This section determines the biaxial strain in the (11-20) plane at which Os4Si3Ge (R3) attains a mean nearest-neighbour distance of 2.3909 Å, within 0.0006 Å, using PBEsol calculations carried out in VASP. Calculations are available at -3, -1.5, 0, +1.5 and +3 % and at no other settings.

At +3 %, the starting point, the result is 2.3950 Å. It is known that stretching a crystal usually moves its atoms apart. Given a value that is too high, the search turns to 0 %, where the result is 2.3932 Å. Drawing a straight line through the two latest points, one expects the target at roughly -3.8 %. At -3 %, the nearest setting available, the calculation gives 2.3837 Å. With the target between the values at -3 % and 0 %, the next setting is -1.5 %, lying between these two. The result is 2.3910 Å. With this result inside the tolerance, the search stops here, having taken four runs. An interpolation between the runs places the exact value of 2.3909 Å at about -1.52 %.